Searching crystals of space group P6_3mc for a target volume per atom

Which of 10 crystals of space group P6_3mc has a volume per atom of 17.47 Å³, within 0.40 Å³? The volume per atom is determined for one candidate at a time with Quantum ESPRESSO using rev-vdW-DF2. Each candidate's mean atomic mass, known from the outset, is collected in the table that follows.

```
candidate  mean atomic mass (u)
PbS                         120
WS2                          83
ReTeS                       115
WTeSe                       130
MoSeS                        69
GePb4C3                     117
GaSe                         74
TiTe2                       101
ReSeS                        99
SnTe2                       125
```

Earlier results for crystals of space group P6_3mc show that those with a higher mean atomic mass mostly have a larger volume per atom, and this trend guided the choice of candidates.

The search starts with ReSeS, for which the calculation gives 18.51 Å³. The value lies above the target, which points to a candidate whose mean atomic mass is lower. For WS2, with 83 u, the result is 17.75 Å³. This crystal is therefore the one that was sought, and the search ended there.